To find which of 16 crystals of space group P3m1 that contain palladium reaches a density of 11.707 g/cm³ within 0.200 g/cm³, the candidates are calculated one after another with Quantum ESPRESSO at the PBE level.

Each candidate's mean atomic mass, known from the outset, is collected in the table that follows.

\begin{tabular}{lr}
\hline
candidate & mean atomic mass (u) \\
\hline
InAgAuPd3 & 123.15 \\
NiPdSi & 64.40 \\
NiPdTeSe & 92.92 \\
InPd & 110.62 \\
CoPdRuSi6 & 48.33 \\
InCoAgPd & 97.01 \\
PdPtSbI & 137.54 \\
InAgAuPd & 131.52 \\
InCoAgPd3 & 100.15 \\
NiPdGe & 79.25 \\
CoNiPd & 74.68 \\
InCuAgPd & 98.16 \\
PdPtBiSb & 158.06 \\
Co7Pd3 & 73.18 \\
AgPd & 107.15 \\
InCuPd & 94.93 \\
\hline
\end{tabular}

Earlier results for crystals of space group P3m1 that contain palladium show that those with a higher mean atomic mass mostly have a higher density, and this trend guided the choice of candidates. NiPdSi is taken as the first candidate and yields 7.948 g/cm³. Too low a result leads next to InAgAuPd, whose mean atomic mass of 131.52 u is higher, and the calculation gives 11.761 g/cm³. This value matches the target of 11.707 g/cm³ within the tolerance, so this crystal is the one sought.